At which pressure does the lattice parameter a of PbSe (CsCl type) reach 3.7158 Å, within 0.0060 Å? We answer this with MS-B86bl calculations in VASP 6.6.1. We can only run the calculation at 0, 2, 4 and 6 GPa. No other settings are available.

We begin with 6 GPa and obtain 3.6381 Å. So far the result is too low. Because pressure usually shortens the lattice parameters, the next setting is 4 GPa. It gives 3.6744 Å. A linear estimate puts the target at about 1.7 GPa. We choose the nearest setting, 2 GPa. The run gives 3.7147 Å. The result lies within the tolerance of the target value. We stop.